Among 14 crystals that contain arsenic, we look for a crystal whose band gap equals 1.401 eV within 0.060 eV. Each candidate is calculated in turn with r2SCAN in the unnamed code.

Each candidate's mean atomic mass, known in advance, appears in the table below.

```
candidate,structure,mean atomic mass (u)
Sn6As3P,R-3m,96.80
Ga2In2Bi2SbAs,R3m,122.97
In5AsP3N,R3m,75.60
La3Au3As4,I-43d,130.73
Hg2AsBr,R-3m,139.00
AlIn2SbAs2,Cm,88.04
K4ZnBiAs,R3m,72.24
Ga2In2AsP3,Cmm2,67.12
AlCuSnAs2,Pmmm,71.82
AlGaInAsP2,Cm,58.07
AlGa3As2P2,P-1,55.99
Al3AgAs2Te2,P-4m2,74.23
MgCdSi2As2P2,P-4,50.58
GaIn4As5,Imm2,90.36
```

Earlier results for crystals that contain arsenic show that those with a higher mean atomic mass mostly have a smaller band gap, and this trend guides the choice among the candidates.

1. The first candidate, Sn6As3P, gives 0.000 eV.
2. Being below the target, this points to a crystal with a lower mean atomic mass, and MgCdSi2As2P2, at 50.58 u, yields 1.659 eV.
3. A linear estimate from the last two points suggests a mean atomic mass near 57.77 u. The closest remaining candidate is AlGaInAsP2, at 58.07 u, giving 1.431 eV.

With this result, the search finds the crystal that matches the target of 1.401 eV.